For 10 crystals that contain hafnium I look for a band gap of 4.57 eV, allowing 0.20 eV. The band gap is calculated in VASP with TPSS, one candidate after another. The structures used here had been relaxed beforehand with r2SCAN, not with the method of the calculations themselves.

Each candidate's mean atomic mass is given below. These values are known before the search starts.

| candidate | mean atomic mass (u) |
|---|---|
| Zr2HfGeO8 (Amm2) | 46.8 |
| Hf3MoN4 (Imm2) | 85.9 |
| HfSnS4 (P-42_1m) | 70.9 |
| HfTiVN3 (P3m1) | 53.2 |
| Hf2NbVO8 (I-4) | 52.4 |
| HfSiO4 (Fmmm) | 45.1 |
| Zr3HfO8 (Pmm2) | 48.3 |
| Hf4CdPt (C2/m) | 170.2 |
| Sr2ZrHfO6 (P4/mmm) | 54.1 |
| Hf2Ti2CN3 (R3m) | 63.3 |

I choose candidates with the help of earlier results for crystals that contain hafnium: in these, the mean atomic mass and the band gap mostly move in opposite directions, so a higher mean atomic mass points to a smaller band gap.

I start with Zr3HfO8 and obtain 4.29 eV.

Since the result lies below the target, I choose a candidate with a lower mean atomic mass. It is HfSiO4 (45.1 u), and the result is 4.59 eV.

The result 4.59 eV for HfSiO4 lies close enough to 4.57 eV, and I stop here, having made two runs.